We sought the share of Ta replaced by V at which the lattice parameter c of TaN (WC type) reaches 2.6388 Å, within 0.0100 Å. The lattice parameter c was calculated with r2SCAN in the unnamed plane-wave code. Only 0, 33.3, 66.7 and 100 % are available as settings for the runs.

The run at 66.7 % gives 2.7230 Å. The value is too high, and one run does not show which way to go. A run at 0 % gives 2.8846 Å. Since the result moved away from the target, we tried 100 % instead. It gives 2.6339 Å. The search stops here, since the result matches 2.6388 Å within the tolerance.

All runs described above are collected in the following table, in order.

| share replaced (%) | c (Å) |
|---|---|
| 66.7 | 2.7230 |
| 0 | 2.8846 |
| 100 | 2.6339 |